The task is to identify, from 12 crystals of four elements, a crystal whose mean nearest-neighbour distance equals 2.69 Å within 0.03 Å. I proceed candidate by candidate, calculating the mean nearest-neighbour distance with PBE in VASP.

The table below gives the mean atomic mass of every candidate, which was known before the search began.

| candidate | mean atomic mass (u) |
|---|---|
| ZrHfW2O8 (C222) | 63.8 |
| W2MoSiGe5 (C2) | 95.0 |
| CoPtMo2Si8 (P2/m) | 55.9 |
| LaAlAu3Ge (P2/m) | 138.2 |
| Zr2HfCrN4 (R3m) | 58.6 |
| Ca2SnPb3Sb2 (P-4m2) | 133.0 |
| MgMn2Al4Ni (Pmmm) | 37.6 |
| NaPb2Se6I (Fm-3m) | 103.8 |
| TaNbV2O8 (Immm) | 42.0 |
| Ti3Si3S2O2 (C2) | 32.4 |
| Ga2Fe3Co3Ag2 (P4mm) | 70.0 |
| InNiAgPd (P3m1) | 97.0 |

To choose among the candidates, I rely on a trend seen in earlier results for crystals of four elements: where the mean atomic mass is higher, the mean nearest-neighbour distance is mostly larger as well.

For Ga2Fe3Co3Ag2, the first candidate, I obtain 2.56 Å.

This is too low, so I turned to a crystal with a higher mean atomic mass: W2MoSiGe5, whose mean atomic mass is 95.0 u. It gives 2.63 Å.

A straight line through the last two results puts the target at a mean atomic mass of about 116.4 u. Of the remaining candidates, NaPb2Se6I comes nearest, at 103.8 u, and it gives 2.87 Å.

From the last two results, a linear estimate gives a mean atomic mass of about 97.2 u for the target. The candidate left with the closest mean atomic mass is InNiAgPd (97.0 u), and it gives 2.69 Å.

The search is over: this is the crystal that meets the target of 2.69 Å.